Which of 13 crystals of space group Fm-3m has a volume per atom of 13.69 Å³, within 0.60 Å³? We calculate the volume per atom of one candidate at a time with PBE in VASP.

The following table gives the known mean atomic mass of each candidate.

```
candidate    mean atomic mass (u)
Zn3H                         49.3
Cs                          132.9
NiPdGe6                      75.1
V3F                          43.0
P                            31.0
Bi3O                        160.7
MnAl3                        34.0
Cs2CaPtC6N6                  41.1
Mn3Si                        48.2
Zr2PdO6                      42.8
Ta                          180.9
Zr3W                        114.4
TiSb3                       103.3
```

The search draws on a trend in earlier results for crystals of space group Fm-3m. Those with a higher mean atomic mass mostly show a larger volume per atom.

For Ta, the first candidate, the calculation returns 21.46 Å³. That is too high, so we pick a crystal with a lower mean atomic mass: Bi3O, with 160.7 u. It gives 24.85 Å³. Bi3O goes the wrong way, which shows that the mean atomic mass alone does not decide the outcome. We carry on. Since the value lies above the target, we choose Cs for its lower mean atomic mass, 132.9 u. Its result is 142.28 Å³. The value for Cs moves the wrong way. Other factors besides the mean atomic mass are at work, so we keep searching. Since the value lies above the target, we choose MnAl3 for its lower mean atomic mass, 34.0 u. Its result is 14.04 Å³. With that, the search finds its crystal and ends.